# Finding a target transverse speed of sound among crystals with the zinc-blende structure

We look for a transverse speed of sound of 3.240 km/s, within 0.200 km/s, among 13 crystals with the zinc-blende structure. Each candidate is calculated in turn with r2SCAN+D4 in VASP. We already have the mean atomic mass for all candidates, as listed here.

```
candidate,mean atomic mass (u)
GaAs,72.3
MgO,20.2
BN,12.4
BeSe,44.0
MgTe,76.0
ZnTe,96.5
BeO,12.5
AlP,29.0
GaP,50.3
ZnSe,72.2
GaBi,139.4
GaSb,95.7
BeS,20.5
```

In previous results for crystals with the zinc-blende structure, the transverse speed of sound is mostly lower when the mean atomic mass is higher. That trend guides which candidate to try. For BeS, the first candidate, the result is 5.423 km/s. Too high, so a higher mean atomic mass is wanted next. GaP, with 50.3 u, gives 3.747 km/s. Through the last two results a straight line suggests a mean atomic mass near 59.3 u. ZnSe, at 72.2 u, is the nearest of the remaining candidates and gives 2.278 km/s. The runs are finished, with no crystal reaching the target. The search rule and the results collected so far suggest a mean atomic mass between 50.3 u and 72.2 u. Among the candidates not yet tried, none falls between these two values. The best result came from GaP, at 3.747 km/s.